Which of 13 crystals that contain selenium has a band gap of 1.269 eV, within 0.040 eV? We calculate the band gap for one candidate at a time, using PBE+D3 in PySCF. Before these calculations, the structures had been relaxed with a different method, PBE+D3(BJ).

The table below gives the known mean atomic mass of every candidate.

```
candidate    structure  mean atomic mass (u)
SnSe2        CdI2 type                    92
GaInSe2             Pm                    86
Al2SeS            P3m1                    41
Sb2Te2Se          R-3m                   116
SnSeS           P2_1/m                    77
In2SeS          P6_3mc                    85
Bi4Se3            C2/m                   153
In2Se3            Pnma                    93
Bi3SbTe5Se          Pm                   147
Ga2TeSe           P3m1                    87
Al4Te2SeS         P3m1                    59
BiSb3Te4Se2         Pm                   124
InSe               R3m                    97
```

The choice was guided by earlier results for crystals that contain selenium. In that group, those with a higher mean atomic mass mostly have a smaller band gap.

The first candidate is Al4Te2SeS. Its band gap comes out as 0.877 eV.

The result is below the target. The next candidate should have a lower mean atomic mass. We choose Al2SeS, at 41 u. It gives 1.293 eV.

This result is within the tolerance, so the search is over. This is the crystal we wanted.